### Locating a target volume per atom within crystals of space group I4/mcm

Among 10 crystals of space group I4/mcm, a crystal with a volume per atom of 17.615 Å³ (tolerance 0.600 Å³) is sought. Each candidate is calculated separately with r2SCAN in the unnamed code.

For guidance, the previously known mean atomic mass of each candidate is listed.

```
candidate,mean atomic mass (u)
Al5Ni,32.27
InTe,121.21
RbIn2Au4,157.57
Hf2Co,138.64
Al2Cu,39.17
Na2In,53.60
Ti5AlSb2,63.73
Al5Pt,55.00
Al5Pd,40.22
RuSn2,112.83
```

Among crystals of space group I4/mcm, a higher mean atomic mass has mostly gone with a larger volume per atom in earlier results. The next candidate is chosen on this basis. The search begins with Al5Pt, which gives 16.802 Å³. Since the value falls short of the target, the search moves to a higher mean atomic mass. Ti5AlSb2, at 63.73 u, gives 17.803 Å³. This crystal is the one sought, and the search ends.